Using PBEsol in GPAW 26.7.0, the mean nearest-neighbour distance was computed candidate by candidate to find, among 15 crystals that contain bismuth, one at 2.36 Å within 0.06 Å.

The mean atomic mass, already known for every candidate, is listed in the following table.

```
candidate,mean atomic mass (u)
CaMg2BiAs (P3m1),74.52
AlBiAsP (Pmm2),85.46
KZr2BiO6 (P4/mmm),52.65
GeBiSbSe4 (I-4m2),102.75
KZnBi (P4/nmm),104.49
NaHf2BiO6 (P4/mmm),68.49
PbBiO3 (cubic perovskite),92.84
CaFePbBiO6 (F-43m),60.81
Ba2Hf2Bi3Br3 (P-6m2),149.83
AlBiO3 (P6_3/mmc),56.79
Ba2TaBiS6 (Fm-3m),85.70
AlRuBi2O6 (R-3m),64.20
Ba3LaBi2 (Immm),161.48
GaBiS3 (P2_1/m),74.98
CsBi2 (cubic Laves),183.62
```

Among crystals that contain bismuth, a higher mean atomic mass had mostly gone with a larger mean nearest-neighbour distance in earlier results, and this was used to select the next candidate.

For CsBi2, calculated first, the mean nearest-neighbour distance came out as 3.60 Å. To lower the result, we selected Ba2TaBiS6, whose mean atomic mass of 85.70 u was lower, and obtained 2.67 Å. From a straight line through the two latest results, the target was expected near a mean atomic mass of 53.06 u. We therefore calculated KZr2BiO6, with 52.65 u, and obtained 2.21 Å. A straight line through the last two results placed the target at a mean atomic mass of about 63.43 u. Of the remaining candidates, AlRuBi2O6 came closest, with 64.20 u, and gave 2.00 Å. With AlRuBi2O6, the result moved in the wrong direction, which indicated that the mean atomic mass was not all that counted. Further candidates were calculated. Since the value fell short of the target, the next candidate was chosen with a higher mean atomic mass. The calculation for AlBiAsP (85.46 u) yielded 2.50 Å. A linear estimate from the last two results indicated a mean atomic mass of about 79.51 u. The nearest remaining candidate, GaBiS3 (74.98 u), yielded 2.40 Å. This crystal was accordingly the one sought, and no further candidates were examined after six runs.